## Searching among crystals of space group I4/mcm for a prescribed lattice parameter a

Calculations with vdW-DF-C09 in SIESTA 5.4.2 are performed on one candidate at a time to find which of 14 crystals of space group I4/mcm has a lattice parameter a of 6.59 Å, within 0.10 Å. The mean atomic mass is already known for each candidate and is listed in the following table.

```
candidate  mean atomic mass (u)
SrHfO3                       63
CdTiO3                       42
Al2Cu                        39
SrZrO3                       45
KNiF3                        31
KCrF3                        30
KFeF3                        30
CaTiO3                       27
InSe                         97
InTe                        121
TlSe                        142
TiZnO3                       32
CuAg2                        93
AlInTe2                      99
```

In earlier results for crystals of space group I4/mcm, crystals with a higher mean atomic mass were mostly found to have a larger lattice parameter a, and this was taken into account in choosing the next candidate.

The first crystal examined is CaTiO3, and its lattice parameter a is 5.34 Å. To raise the result, a crystal with a higher mean atomic mass is selected: SrHfO3 (63 u). Its calculation yields 5.71 Å. The result lies below the target. Accordingly, CuAg2, whose mean atomic mass of 93 u is higher, is calculated next and gives 6.21 Å. The last two results, joined by a straight line, indicate a mean atomic mass of approximately 116 u. The candidate closest to this, InTe (121 u), gives 8.39 Å. To lower the result, a crystal with a lower mean atomic mass is selected: InSe (97 u). Its calculation yields 7.99 Å. No further crystal was identified. From the results obtained so far and the rule used to guide the search, the desired crystal is expected to have a mean atomic mass between 93 u and 97 u, yet none of the remaining candidates falls in this interval. The closest value was found for CuAg2, at 6.21 Å.